Search over strain along [010] under uniaxial stress for a target transverse strain of Nb3WO8 (C2/m)

The aim was to find the strain along [010] under uniaxial stress at which the transverse strain of Nb3WO8 (C2/m) reached -0.31 %, within 0.04 %. This was determined by calculations with PBE in CP2K. The calculations were restricted to -1.5, -0.75, +0.75 and +1.5 %, and no other settings were available.

The initial setting was -0.75 %, for which 0.21 % was obtained. The current value was too high, and because a crystal that is stretched in one direction usually shrinks across it, the search turned to the side this implied. At +0.75 % the result was -0.21 %. Continuing in the same direction, the next calculation was carried out at +1.5 % and gave -0.43 %. The search ended without a setting inside the tolerance. Results at the adjacent settings +0.75 % and +1.5 % bracketed the target of -0.31 %, with +0.75 % the closer at -0.21 %. Interpolating linearly, the target would have been reached at roughly +1.09 %.

The runs were made in the order shown in the table below.

| strain (%) | transverse strain (%) |
|---|---|
| -0.75 | 0.21 |
| 0.75 | -0.21 |
| 1.5 | -0.43 |